For Hf2TiN3 (P-3m1), the biaxial strain in the (0001) plane giving a volume per atom of 11.179 Å³ (within 0.040 Å³) is determined by a series of PET-OMAD-S runs in UPET 0.3.1. Calculations are available for 0, +1.5, +3 and +4.5 % only.

The first calculation, at +4.5 %, results in 11.247 Å³. So far the value is too high. +3 % is tried next, since stretching a crystal usually gives it more volume. It gives 11.059 Å³. No available setting gives a value within the tolerance. The target of 11.179 Å³ lies between the results for +3 % and +4.5 %, which are neighbours. Of these, +4.5 % is closer, at 11.247 Å³, and a linear estimate places the target at about +4.0 %.